# Finding the biaxial strain in the (001) plane that gives ZnS (zinc blende) a chosen band gap

This example asks at which biaxial strain in the (001) plane the band gap of ZnS (zinc blende) equals 2.023 eV, to within 0.010 eV. We answer it by calculations in FLEUR MaX-R8.1 with PBE. Before these calculations, the structures had been relaxed with another method, PBEsol. Calculations are available only at the following settings: 0, +0.8, +1.6 and +2.4 %.

The search begins at 0 %, where the result is 2.224 eV. Since the first run already sat at one end of the range of settings and its value was too high, the remaining candidates all lie on one side of it. Of these, +0.8 % comes next, and it gives 2.155 eV. A linear estimate from the last two runs puts the target at about +2.33 %. The nearest setting we can use is +2.4 %, and it gives 2.027 eV. With this, the target of 2.023 eV is met within the tolerance, and the search is complete.